Which of 13 crystals that contain lead has a band gap of 2.8 eV, within 0.2 eV? We calculate the band gap for one candidate at a time, using mBJ in VASP. The crystal structures were relaxed with PBEsol before these calculations.

The following table lists the mean atomic mass of the candidates, which is already known.

| candidate | structure | mean atomic mass (u) |
|---|---|---|
| Mg3PbSe4 | P-43m | 74.50 |
| Zr2TiPb3O9 | P3m1 | 66.39 |
| SnPb4Te5 | C2/m | 158.55 |
| Pb5TeS4 | I4/m | 129.18 |
| Pb4TeSe3 | Pm-3m | 149.16 |
| BaPbO3 | I4/mcm | 78.51 |
| Pb2TeSe | P-4m2 | 155.24 |
| Sn2Pb4Bi2O13 | Imm2 | 80.58 |
| SnPbTeS | P2_1/m | 121.39 |
| SrZr3Pb2O9 | Amm2 | 61.31 |
| HgPbSeS | P3m1 | 129.71 |
| BaZr2PbO6 | Cm | 62.30 |
| SnPbTeS | Cm | 121.39 |

Earlier results for crystals that contain lead show a trend. Those with a higher mean atomic mass mostly have a smaller band gap. I used this to choose the next candidate.

1. We start with Pb4TeSe3. The result is 0.6 eV.
2. The value is too low, so the next crystal needs a lower mean atomic mass. We try Sn2Pb4Bi2O13 (80.58 u) and get 1.7 eV.
3. This is too low. So we pick a crystal with a lower mean atomic mass: SrZr3Pb2O9, with 61.31 u. It gives 4.4 eV.
4. From the last two results, a straight line suggests a mean atomic mass near 72.73 u. We take Mg3PbSe4, whose mean atomic mass is 74.50 u. The result is 2.3 eV.
5. A linear estimate from the last two results gives a mean atomic mass of about 71.36 u. Zr2TiPb3O9 is the closest of the remaining candidates, with 66.39 u. It gives 3.4 eV.

After five runs, the search did not find the wanted crystal. Its mean atomic mass should lie between 66.39 u and 74.50 u, given the search rule and the results so far. We have no untried candidate with a mean atomic mass in that range. Of the crystals we tried, Mg3PbSe4 came closest, with 2.3 eV.